Target: a band gap of 1.2 eV, within 0.1 eV. Candidates: 13 crystals that contain bismuth. I calculate them one by one with LDA, in GPAW. Before computing the values, I relaxed the structures with r2SCAN.

I already have the mean atomic mass for each candidate. It is listed here:

| candidate | mean atomic mass (u) |
|---|---|
| Al3BiSbAs (P3m1) | 81.1 |
| SrPd2BiP (I4mm) | 108.1 |
| CuBiO2 (Pma2) | 76.1 |
| Al2InBi2As (Cm) | 110.3 |
| CuBiSe2 (R-3m) | 107.6 |
| TaFeBi (half-Heusler) | 148.6 |
| SrBi2O6 (P-31m) | 66.8 |
| GaIn2Bi2P (I-4m2) | 124.7 |
| LiHfTiBiO6 (F-43m) | 53.8 |
| LiBiI4 (Imma) | 120.6 |
| NaTi2BiO6 (R3) | 42.4 |
| InCu3AgBi (P-6m2) | 103.7 |
| NaTi2BiO6 (C2/m) | 42.4 |

My choice follows earlier results for crystals that contain bismuth, in which the band gap is mostly smaller where the mean atomic mass is higher. The first calculation, for SrPd2BiP, gives 0.0 eV. Too low a result was obtained, and the next candidate, SrBi2O6, was picked for its lower mean atomic mass of 66.8 u. Its result is 1.3 eV. So this is the one, and I stop here.